For TiNbO4 (P4/mmm), the density depends on the strain along [001] under uniaxial stress. The aim is a density of 5.85 g/cm³, within 0.01 g/cm³. We calculate it with PBEsol in Quantum ESPRESSO 7.5. The choice of setting is limited. A run can be made at -0.8, 0, +0.8 and +1.6 % only.

We begin at 0 %. The result is 5.88 g/cm³. So far the result is too high. It is known that stretching a crystal usually lowers its density. The search therefore moves to +0.8 %. The value there is 5.85 g/cm³. The result is close enough to 5.85 g/cm³. The search is complete after two runs.